Which of 15 crystals that contain sulfur has an elastic constant C11 of 111 GPa, within 3 GPa? We calculate the elastic constant C11 one candidate at a time with MACE-MPA-0+D3(BJ) in MACE. Known values of the formation energy, from earlier calculations, are as follows:

| candidate | structure | formation energy (eV/atom) |
|---|---|---|
| Zr2SeS3 | P3m1 | −1.56 |
| In2SeS | P-6m2 | −0.55 |
| InCdSbS | R3m | −0.32 |
| Ga2GeS | I-42d | −0.31 |
| Ga8Se5S3 | P3m1 | −0.64 |
| Zn5HgS6 | P3m1 | −0.74 |
| KBiS2 | R-3m | −0.95 |
| Zr2TiSe3S3 | P3m1 | −1.41 |
| Ga2In2Te3S | R3m | −0.34 |
| In4Se3S | R3m | −0.52 |
| ZrHf2Se5S | P3m1 | −1.42 |
| TiPtS4 | P3m1 | −0.90 |
| MgHgS2 | P3m1 | −0.85 |
| ZnHgS2 | P3m1 | −0.50 |
| Zn3Be2HgS6 | P3m1 | −0.77 |

Candidates are chosen using a trend seen in earlier results for crystals that contain sulfur. Those with a higher formation energy mostly show a lower elastic constant C11.

The first candidate is Ga2GeS, and its elastic constant C11 comes out as 96 GPa. This is too low, so the next candidate has a lower formation energy: ZnHgS2, with −0.50 eV/atom. It gives 90 GPa. Contrary to the rule of thumb, the result for ZnHgS2 is further from the target. So the formation energy does not fully determine the outcome. The search goes on. Since the value is below the target, we turn to Zn3Be2HgS6, with a lower formation energy of −0.77 eV/atom. It returns 118 GPa. A linear estimate from the last two results gives a formation energy of about −0.70 eV/atom. The closest remaining candidate is Zn5HgS6, at −0.74 eV/atom, which yields 111 GPa. That meets the target of 111 GPa within the tolerance. The search ends here, after four runs.